### On the pressure required for a chosen density in SiSn3C2 (P3m1)

We determine the pressure at which the density of SiSn3C2 (P3m1) reaches 6.383 g/cm³ to within 0.030 g/cm³, using rVV10 calculations in the unnamed plane-wave code. Runs are available exclusively at 0, 2, 4 and 8 GPa, and no intermediate settings were examined.

The first calculation, at 4 GPa, gives 6.117 g/cm³.

The present value is too low. Because pressure raises the density, the appropriate next setting is 8 GPa, and this yields 6.391 g/cm³. The result agrees with 6.383 g/cm³ to within the tolerance, so the search ends here, after two runs in total.